Goal: among 14 crystals that contain lead, find one whose band gap is 2.5 eV, allowing 0.1 eV either way. We run PBEsol in FLEUR MaX-R8.1 for one candidate at a time.

The mean atomic mass is already known for every candidate, as listed below.

```
candidate             mean atomic mass (u)
HfPbO3 (P4mm)                           87
Ca3PbO4 (C2/m)                          49
Cs2SnPbCl6 (P4/mmm)                     80
HfRuPb2O6 (C2/m)                        79
ZnCdCu4Pb2Te8 (Amm2)                   117
Pb2SeS (P4/nmm)                        131
ZrTiPb2O6 (I4/m)                        65
HfPbSO2 (P4/mmm)                        90
Ge2SnPb2C (I-4m2)                      115
SrHfTiPbO6 (I-4)                        62
ZnPb3Se4 (R-3m)                        125
Pb5TeSe4 (C2/m)                        148
FePb2TeSe2 (P3m1)                      126
LaCuPb (P6_3/mmc)                      137
```

Earlier results for crystals that contain lead show that those with a higher mean atomic mass mostly have a smaller band gap. We use that to pick the next candidate. The first candidate, ZrTiPb2O6, gives 2.0 eV. Too low, so the next candidate should have a lower mean atomic mass. We take Ca3PbO4 (49 u) and get 2.6 eV. This is close enough to the target of 2.5 eV, so the search ends with this crystal after two runs.